We search for the biaxial strain in the (001) plane that brings the volume per atom of CsKWF6 (F-43m) to 16.921 Å³. The tolerance is 0.020 Å³. All runs use LDA in GPAW. Runs are possible only at -1.2, 0, +1.2 and +2.4 %.

At 0 %, the first run yields 16.756 Å³.

The value so far is too low. We know that stretching a crystal usually gives it more volume. This points to +2.4 % as the next setting. It gives 17.047 Å³.

A straight line through the last two runs reaches the target at about +1.4 %. The nearest available setting is +1.2 %. It gives 16.915 Å³.

The tolerance is met, so the search ends. It took three runs in total.